This search concerns Sn3SeS5 (P3m1). We want its band gap to come to 0.52 eV, within 0.01 eV, by choosing the biaxial strain in the (0001) plane. Each setting is calculated with LDA in CP2K. Settings in between cannot be run. The allowed settings are -2.25, -1.5, -0.75 and 0 %.

The first setting tried is -1.5 %. It yields 0.60 eV. This value is too high. One run does not show which way to go. So we make a second run at 0 %. It gives 0.75 eV. By a straight line through the last two points, the target lies at about -2.30 %. We run at -2.25 %, the nearest setting. This gives 0.52 eV. The tolerance is met. The search took three runs in total.